Search over biaxial strain in the (0001) plane for the target volume per atom of Ga5SbAs2P2 (R3m)

We looked for the biaxial strain in the (0001) plane at which the volume per atom of Ga5SbAs2P2 (R3m) comes to 23.2 Å³, allowing a tolerance of 0.1 Å³. Each run used PBE in VASP 6.6.1. Bear in mind that we can only look at -3, -1.5, 0, +1.5 and +3 %, since those are the settings for which runs can be done here.

The search begins at 0 %, which gives 23.7 Å³. The value so far is too high. Since stretching a crystal usually gives it more volume, the next setting to try is -1.5 %, which gives 23.2 Å³. This is within the tolerance of the target, so the search stops here after two runs.